In this protocol the biaxial strain in the (001) plane is varied until the maximum zone-centre phonon frequency without LO shift of Al2Cu (antifluorite), calculated with PBEsol in Quantum ESPRESSO 7.5, matches 330 cm⁻¹ within 2 cm⁻¹. Within the present set of calculations, the setting can take only the values -3, -2, -1 and 0 %, and values in between are not accessible.

We begin at 0 %, where the calculation yields 288 cm⁻¹.

The extreme setting used in the first run produced a value that was too low, which leaves only one side of the range open. The run with −2 % follows and gives 317 cm⁻¹.

A linear estimate based on the two latest runs puts the target near −2.9 %. Running at −3 %, the nearest available setting, we obtain 331 cm⁻¹.

That is close enough to the target, so the search stops at this point, having taken three runs.

The runs described above are listed in the table below in the order in which they were carried out.

| strain (%) | max. phonon at Γ, no LO shift (cm⁻¹) |
|---|---|
| 0 | 288 |
| −2 | 317 |
| −3 | 331 |